Using PBE+D3 in GPAW, I went through 10 crystals of three elements one at a time to find one with an effective electron mass of 0.08 mₑ, allowing 0.02 mₑ. I used structures that had been relaxed beforehand with r2SCAN.

Earlier calculations had given the band gap for every candidate, listed below.

```
candidate  structure  band gap (eV)
BPO4             I-4           7.64
AlPO4            I-4           5.89
LiAgCl2         R-3m           2.46
ZnCd5S6           Cm           1.20
LiAuCl2         R-3m           0.79
Cd5PbS6           Cm           1.09
GaPO4            I-4           4.95
Al5Ga3Sb8         Cm           0.50
LiCuCl2         R-3m           1.51
MgCd5S6           Cm           1.42
```

I relied on a trend seen in earlier results for crystals of three elements: a larger band gap mostly came with a larger effective electron mass.

My first pick was BPO4, with a result of 0.58 mₑ. That was too high, so I took a crystal with a smaller band gap next: LiCuCl2, with a band gap of 1.51 eV. It gave 0.37 mₑ. The result was above the target, so the next candidate needed a smaller band gap. I chose Al5Ga3Sb8 (0.50 eV), which gave 0.05 mₑ. Joining the last two results with a straight line gave about 0.59 eV for the band gap needed. I picked LiAuCl2 (0.79 eV), the nearest one left, and got 0.35 mₑ. No untried candidate had a band gap between 0.50 eV and 0.79 eV, which is where the results and the search rule placed the crystal we were after. I closed the search at that point. The closest value came from Al5Ga3Sb8, at 0.05 mₑ.